What strain along [001] under uniaxial stress puts the uniaxial stress of In5SbP4 (I-4m2) at -0.354 GPa? Within 0.070 GPa is good enough. We try settings one by one with PET-MAD-S 1.6 in UPET. We can't pick any setting we like. We can run at -1.5, -0.75, +0.75 and +1.5 %, and only there.

Let's begin at +1.5 %. We get 0.819 GPa. Right now we are too high. Here is the physics: more stretching needs more tensile stress. That points to +0.75 %. The result is 0.437 GPa.

Draw a straight line through the last two runs. It hits the target at about -0.80 %. The nearest setting we can use is -0.75 %. There we get -0.312 GPa. Close enough to -0.354 GPa. We can stop.